## Looking through point defects in crystals that contain nitrogen for a target defect formation energy

The goal here is to find, among 12 point defects in crystals that contain nitrogen, a crystal with a defect formation energy of 5.99 eV, within 0.20 eV. Each candidate is calculated separately with SevenNet-l3i5 in SevenNet 0.13.0. We start from the outward shift of the neighbours of each candidate, which earlier calculations have already provided:

| candidate | crystal structure | defect | mean outward shift of neighbours (Å) |
|---|---|---|---|
| GdInN2 | R-3m | N vacancy, cell of 27 atoms | −0.043 |
| Si3Ge3N8 | P-6 | Si-on-Ge antisite, cell of 28 atoms | −0.082 |
| Zr6CN5 | P2/m | Zr vacancy (site 1 of 4), cell of 23 atoms | 0.127 |
| Ti2N2O | Cmc2_1 | O vacancy, cell of 29 atoms | −0.007 |
| TaNbN2 | Pm | N vacancy (site 3 of 6), cell of 23 atoms | 0.021 |
| Zr6C5N | P-3m1 | Zr vacancy (site 1 of 3), cell of 35 atoms | 0.155 |
| Hf4Nb2C3N3 | Pm | N vacancy (site 1 of 3), cell of 23 atoms | 0.012 |
| Sc5GaN6 | P-3m1 | Sc vacancy (site 3 of 3), cell of 47 atoms | 0.130 |
| TaWCN | Pmm2 | Ta vacancy, cell of 31 atoms | 0.069 |
| ScAlIn3N5 | R3m | N vacancy (site 2 of 5), cell of 29 atoms | −0.114 |
| GaAlN2 | P3m1 | Ga vacancy (site 3 of 3), cell of 47 atoms | 0.200 |
| ZrSi4GeN8 | I-4 | Ge-on-Si antisite, cell of 28 atoms | 0.096 |

For point defects in crystals that contain nitrogen, a larger outward shift of the neighbours has mostly gone together with a higher defect formation energy in earlier results, and this helps us decide which candidate to try. We begin with the Ge-on-Si antisite in ZrSi4GeN8. Its defect formation energy comes out as 2.43 eV. The value falls short of the target, so we go to a larger outward shift of the neighbours. For the Ga vacancy in GaAlN2 (outward shift of the neighbours 0.200 Å), the result is 6.99 eV. From a linear estimate, an outward shift of the neighbours of about 0.177 Å should hit the target. Of the remaining crystals, the Zr vacancy in Zr6C5N is closest at 0.155 Å, and its result is 6.10 eV. That is close enough to 5.99 eV, and the search among the crystals is complete.